## Pressure needed to reach a target lattice parameter b in Cd3Te2S (Cm)

We look for the pressure at which the lattice parameter b of Cd3Te2S (Cm) equals 4.3771 Å, allowing a tolerance of 0.0030 Å. The answer comes from calculations with Stillinger-Weber in LAMMPS. The runs were limited to 0, 0.5, 1 and 2 GPa, and any answer has to be chosen from among these settings.

The search starts at 0 GPa, and the value there is 4.4089 Å.

Because pressure usually shortens the lattice parameters, a result that is too high tells us which side to search on. The next run uses 0.5 GPa and gives 4.3934 Å.

A linear estimate from the last two results puts the target near 1.03 GPa. We run the closest available setting, 1 GPa, and obtain 4.3777 Å.

This is within the tolerance, so the search ends here.